### Finding the strain along [110] under uniaxial stress that gives TiNb2N3 (I4/mmm) a chosen volume per atom

For TiNb2N3 (I4/mmm), the volume per atom should reach 10.495 Å³, give or take 0.010 Å³. The setting varied is the strain along [110] under uniaxial stress, and each run uses PBE in VASP 6.6.1. Runs are available only at the following settings: -2, -1, 0, +1 and +2 %.

A first run at +2 % yields 10.562 Å³.

The value so far is too high. Since stretching a crystal usually gives it more volume, the next setting to try is 0 %, and it gives 10.419 Å³.

A linear estimate from the last two runs points to about +1.1 %. The run is made at +1 %, the nearest available setting, and yields 10.492 Å³.

This is close enough to 10.495 Å³, so no further runs are needed.